The aim is to find the pressure at which CoNi2RuSi8 (R3m) has a volume per atom of 12.98 Å³, to within 0.03 Å³. I use PBEsol in VASP. I can run calculations only at the following settings: 0, 2, 4, 6 and 8 GPa.

I start at 0 GPa and obtain 13.27 Å³.

My current result is too high, and pressure lowers the volume per atom. I therefore chose 4 GPa and obtained 12.98 Å³.

That meets the target: at 4 GPa, the value is 12.98 Å³, after two runs.